The minimum direct gap of 14 crystals that contain selenium is calculated one candidate after another with HSE06 in VASP 6.6.1, until one is within 0.05 eV of 1.37 eV. Structural relaxation had been carried out beforehand with PBE+D3(BJ). Known values of mean atomic mass for each candidate are given in the table.

| candidate | structure | mean atomic mass (u) |
|---|---|---|
| HfGeSn3Se5S5 | P3m1 | 77.49 |
| Zr4Se3S5 | P3m1 | 63.51 |
| ZrSnSeS3 | P3m1 | 64.18 |
| Hf4Se3S5 | P3m1 | 92.60 |
| GaInTeSe | P-6m2 | 97.78 |
| Sn5Se9S | P3m1 | 89.09 |
| ZnHgTeSe | Pmm2 | 118.14 |
| Sb2Se3 | Pnma | 96.09 |
| In4TeSeS2 | P3m1 | 91.25 |
| ZnBeTeSe | Pmm2 | 70.24 |
| TiSn3SeS7 | P3m1 | 58.95 |
| TeSe5 | C2 | 87.08 |
| Mg2SiSe6S | R3 | 58.26 |
| SnSeS | Pmn2_1 | 76.58 |

Earlier results for crystals that contain selenium show that those with a higher mean atomic mass mostly have a smaller minimum direct gap. This was used to guide the choice.

For the first candidate, Mg2SiSe6S, the result is 1.72 eV.

Since the value is too high, the next candidate should have a higher mean atomic mass. ZnBeTeSe (70.24 u) is chosen and gives 2.25 eV.

Contrary to the rule of thumb, ZnBeTeSe gives a value further from the target, so mean atomic mass is not the only factor. Because the result is too high, GaInTeSe is calculated next, as its mean atomic mass of 97.78 u is higher. It gives 0.95 eV.

From the last two results, a linear estimate gives roughly 88.88 u for the mean atomic mass. The candidate left that comes nearest is Sn5Se9S (89.09 u). It gives 1.40 eV.

The search ends here, as this crystal fits the target. In total, four runs were made.